Screening of crystals that contain lanthanum for formation energy

For 13 crystals that contain lanthanum, the question is which one reaches a formation energy of -0.78 eV/atom within 0.10 eV/atom. One candidate after another is calculated with SevenNet-l3i5, using SevenNet.

The mean atomic mass is already known for every candidate and is listed below.

```
candidate           mean atomic mass (u)
RbLaHf2S6 (P4/mmm)                  77.4
La3InO (Pm-3m)                     109.5
La5Si3 (P6_3/mcm)                   97.4
La5Ge3 (P6_3/mcm)                  114.1
La2ZrPbO6 (R-3)                     67.2
La8SeS7O4 (Pm)                      73.9
La6SnPb (P4/mmm)                   144.9
LaCuO3 (R-3c)                       50.1
La2YAlO6 (Pm)                       49.0
LaSn2PbO6 (R32)                     68.0
Ba2LaTaO6 (R-3)                     69.1
La5Sn3 (P6_3/mcm)                  131.3
La3AlO (Pm-3m)                      91.9
```

Among crystals that contain lanthanum, a higher mean atomic mass has mostly gone with a higher formation energy in earlier results. The choice of candidate follows this.

First in line is La3InO. Its calculated formation energy is -1.46 eV/atom. Because the last result is too low, La5Sn3 is chosen next for its higher mean atomic mass, 131.3 u. It yields -0.71 eV/atom. Since its value falls within the tolerance, this crystal is the one sought.